The question for CoSi2 (fluorite) is at which biaxial strain in the (001) plane its strain normal to the plane reaches 0.872 %, within 0.200 %. We answer it with PET-MAD-S 1.6 calculations in UPET. The calculations can be done at -1.6, -0.8, +0.8 and +1.6 % and at no other settings.

The search begins at -1.6 %, with a result of 2.045 %.

Our current value was too high. Physics helps here: a crystal that is stretched in a plane usually gets thinner across it. That fixes the side of the next setting, +0.8 %, and the run there gave -1.090 %.

Drawing a straight line through the last two results puts the target at roughly -0.70 %. The next run was therefore at -0.8 %, the nearest available setting, and gives 0.963 %.

This result is inside the tolerance, so the search is complete.

For reference, all of these runs are collected in the following table in the order they were carried out.

| strain (%) | normal strain (%) |
|---|---|
| -1.6 | 2.045 |
| 0.8 | -1.090 |
| -0.8 | 0.963 |